Using VASP with PBE+U, candidates from 15 crystals that contain gallium are calculated one by one until one has a maximum atomic spin moment of 6.6 μB within 0.2 μB.

From earlier calculations, each candidate has a known volume per atom:

| candidate | volume per atom (Å³) |
|---|---|
| Ba2MnGaO5 (Ima2) | 15.4 |
| GaFe2O4 (spinel) | 10.8 |
| Ga6Ni2B4O17 (Cm) | 12.4 |
| Gd2Al5Ga2Ag (P4mm) | 20.3 |
| GdGaPd2 (Pnma) | 19.0 |
| GdGa8Fe4 (I4/mmm) | 14.9 |
| EuGa2Ni3 (P6/mmm) | 15.8 |
| Gd6GaNi2 (Immm) | 25.6 |
| NaMn2Ga3O8 (Pmna) | 11.2 |
| Eu5Zn2Ga7 (Cmcm) | 24.1 |
| Li3VGa3O8 (C2/m) | 9.9 |
| SrMnGaF7 (C2) | 13.6 |
| Na3Gd3GaAs4 (P6_3mc) | 24.9 |
| Gd4Ga12Ir (Im-3m) | 19.3 |
| Gd5Al2Ga (I4/mcm) | 27.4 |

Among crystals that contain gallium, earlier results show that a larger volume per atom mostly goes with a larger maximum atomic spin moment, and the choice follows this.

With NaMn2Ga3O8 as the starting point, the result is 4.0 μB. That is too low, so a crystal with a larger volume per atom is next: GdGaPd2, whose volume per atom is 19.0 Å³. It gives 6.9 μB. Above target, so the search moves to a smaller volume per atom: EuGa2Ni3 at 15.8 Å³ gives 6.7 μB. This is the crystal that was looked for. It meets 6.6 μB, and the search needed three runs.